We wish to know the strain along [111] under uniaxial stress at which the transverse strain of Cs2SiF6 (Fm-3m) comes to -0.32 %, give or take 0.07 %. Calculations with PBEsol, carried out in the unnamed code, will settle the question. We are restricted to the settings -2, -1, +1 and +2 %, since runs are possible at these and at no others.

At +2 % the calculation gives -0.62 %. Our value is too low at this stage. Since a crystal that is stretched in one direction usually shrinks across it, the next setting to try is +1 %, and it gives -0.32 %. The value is now close enough to -0.32 %, and no further runs are needed.